The question here is which of 13 crystals that contain indium has an elastic constant C13 of 111.38 GPa, within 3.00 GPa, where the elastic constant C13 is calculated with MACE-MPA-0 in MACE 0.3.16 one candidate at a time. Below is the volume per atom of every candidate as obtained in earlier calculations.

<table>
<tr><th>candidate</th><th>structure</th><th>volume per atom (Å³)</th></tr>
<tr><td>InB6Sb5P2</td><td>R3m</td><td>18.69</td></tr>
<tr><td>YIn2BN4</td><td>I4/mmm</td><td>12.62</td></tr>
<tr><td>AlInCu2Se4</td><td>P-3m1</td><td>24.84</td></tr>
<tr><td>Ti12In2SiSn</td><td>P-6m2</td><td>17.37</td></tr>
<tr><td>YSc2In2N5</td><td>R-3m</td><td>12.72</td></tr>
<tr><td>GdSc2InO6</td><td>P-3m1</td><td>12.45</td></tr>
<tr><td>Ga2InC2</td><td>I4/mmm</td><td>13.74</td></tr>
<tr><td>ZnIn2GeO6</td><td>P-6m2</td><td>12.50</td></tr>
<tr><td>Zr6InCoSb</td><td>P-62m</td><td>21.35</td></tr>
<tr><td>ZnInNiBi</td><td>P3m1</td><td>20.95</td></tr>
<tr><td>GaInP2</td><td>R3m</td><td>23.88</td></tr>
<tr><td>InN</td><td>wurtzite</td><td>16.17</td></tr>
<tr><td>InFe2Co4Sb</td><td>R-3m</td><td>13.26</td></tr>
</table>

Since earlier results for crystals that contain indium show that those with a larger volume per atom mostly have a lower elastic constant C13, we let the volume per atom guide which candidate comes next.

The first candidate is Zr6InCoSb, and its elastic constant C13 comes out as 85.70 GPa. Because the result is too low, we choose Ti12In2SiSn next, whose volume per atom of 17.37 Å³ is smaller. Its value is 80.42 GPa. Contrary to the rule of thumb, Ti12In2SiSn takes us further from the target, which shows that the volume per atom alone does not decide the outcome. We carry on from here. Because the result is too low, we choose InFe2Co4Sb next, whose volume per atom of 13.26 Å³ is smaller. Its value is 105.77 GPa. Below target. The next choice is ZnIn2GeO6, with a smaller volume per atom of 12.50 Å³. Its result is 91.96 GPa. For ZnIn2GeO6 the result went away from the target despite its volume per atom, a reminder that the rule of thumb is only rough. The search continues. Because the result is too low, we choose GdSc2InO6 next, whose volume per atom of 12.45 Å³ is smaller. Its value is 111.19 GPa. This crystal meets the tolerance, and the search closes after five runs.